The task is to pick, from 12 crystals that contain tellurium, one with a density of 4.6 g/cm³, allowing 0.2 g/cm³ either way. The density of each candidate is calculated with rev-vdW-DF2 in VASP, one at a time. To guide the search, we can use the mean atomic mass of each candidate, which is already known and given in the table.

| candidate | structure | mean atomic mass (u) |
|---|---|---|
| Cd2TeSe | P4/nmm | 108 |
| SiAs2TeO8 | Pm | 36 |
| SiTe | Cmc2_1 | 78 |
| Pb6Te3Se2S | Pmm2 | 151 |
| In3SbTe6 | R3m | 123 |
| Ta4TeS7 | R3m | 90 |
| WMoTe2Se2 | P3m1 | 115 |
| W3MoTe8 | Pmm2 | 139 |
| Nb4Te7S | P3m1 | 108 |
| Cd3SnTe2Se2 | P4mm | 109 |
| SnPb4Te4Se | R3m | 154 |
| WMo3Te3Se3S2 | Pm | 96 |

Our choice was guided by earlier results for crystals that contain tellurium, which show that those with a higher mean atomic mass mostly also have a higher density. Our first choice is SnPb4Te4Se, with a calculated density of 7.7 g/cm³. That is too high. The next candidate should have a lower mean atomic mass, so we choose Ta4TeS7, with 90 u, and obtain 7.2 g/cm³. We need to bring the value down, so the next crystal should have a lower mean atomic mass. We pick SiAs2TeO8 (36 u) and get 4.1 g/cm³. That is too low. The next candidate should have a higher mean atomic mass, so we choose SiTe, with 78 u, and obtain 4.6 g/cm³. The calculation for SiTe gives 4.6 g/cm³, which meets the target. We needed four runs in all.